## Screening crystals of space group P4/mmm that contain platinum for a target density of states near the Fermi level

Using VASP 6.6.1 with AM05, we calculate the density of states near the Fermi level of 11 crystals of space group P4/mmm that contain platinum, one at a time, until one reaches 1.02 states/eV per atom within 0.02 states/eV per atom. The candidates and their known mean atomic mass are as follows.

```
candidate   mean atomic mass (u)
Fe2Ni5Pt                   75.03
Al5PtW2                    87.21
MnFe2PdPt2                110.53
TaAlPt2                   149.52
TiNbAl2Pt4                121.88
Ga2NiPt                    98.30
MnFe2CoPt2                102.62
InPt5As                   166.45
Pt2SiGe                   122.72
TaPtSi2                   108.05
Mn2Ni5Pt                   74.80
```

For crystals of space group P4/mmm that contain platinum, earlier results suggest that the density of states near the Fermi level is mostly lower where the mean atomic mass is higher, and the search follows this trend.

1. The first candidate is InPt5As, with a density of states near the Fermi level of 0.16 states/eV per atom.
2. The result is below the target. Next is Fe2Ni5Pt, with a lower mean atomic mass of 75.03 u, giving 0.81 states/eV per atom.
3. Since the value falls short, we try Mn2Ni5Pt, whose mean atomic mass is lower at 74.80 u. It gives 1.11 states/eV per atom.

The search closes here with no crystal found. Based on the results and the search rule, the wanted crystal should have a mean atomic mass between 74.80 u and 75.03 u. No remaining candidate lies there, and the nearest value came from Mn2Ni5Pt, with 1.11 states/eV per atom.